Films that contain oxygen screened by electron affinity

Task: among 9 films that contain oxygen, find one whose electron affinity is 1.70 eV, within 0.20 eV. The electron affinity comes from r2SCAN+rVV10 calculations in VASP 6.6.1, done one at a time. The structures were relaxed with a different method, PBE, before these calculations.

Known values of the band gap, from earlier calculations, are listed for each candidate below.

| candidate | crystal structure | film | band gap (eV) |
|---|---|---|---|
| TiSiO4(100) | Cmmm | 12.6 Å | 1.76 |
| HfO2(110) | I4_1/amd | 7.1 Å | 3.84 |
| SnO2(001) | rutile | 9.7 Å | 0.91 |
| Hf2SeO3(100) | – | 10 Å, Se at the surface | 0.59 |
| Ba2PdO3(010) | Immm | 8.3 Å | 0.49 |
| Al2O3(0001) | R-3c | 13.1 Å | 5.48 |
| MgO(110) | rock salt | 9.0 Å | 2.51 |
| Ti2SO3(100) | – | 9 Å, S at the surface | 0.35 |
| AlNO4(100) | I-4 | 4.6 Å | 3.38 |

In films that contain oxygen, as earlier results show, the electron affinity mostly falls as the band gap rises: a larger band gap goes with a smaller electron affinity. This guides the search. The first candidate is AlNO4(100). Its electron affinity comes out as 4.61 eV. Too high. The search moves to a larger band gap and takes Al2O3(0001) (5.48 eV). Its result is 1.40 eV. That is too low, so the next candidate has a smaller band gap: HfO2(110), with 3.84 eV. It gives 2.40 eV. The search ends without a match. Based on the results so far and the rule that guided the search, the wanted crystal should have a band gap between 3.84 eV and 5.48 eV. None of the untried candidates falls in that range. The closest result was that of Al2O3(0001), at 1.40 eV.